This search looks for the strain along [010] under uniaxial stress that brings the transverse strain of HfTiN (Cmmm) to 0.55 % within 0.05 %. All runs use PBEsol in VASP 6.6.1. The available settings are -2.4, -1.2, +1.2 and +2.4 %, and runs at settings in between are not possible.

Starting at +1.2 %, the calculation gives -0.27 %. The value so far is too low. Because a crystal that is stretched in one direction usually shrinks across it, the next run uses -2.4 %, which gives 0.56 %.

That is close enough to 0.55 %, and the search stops after two runs. Exactly 0.55 % would correspond to about -2.36 %, interpolated between the runs.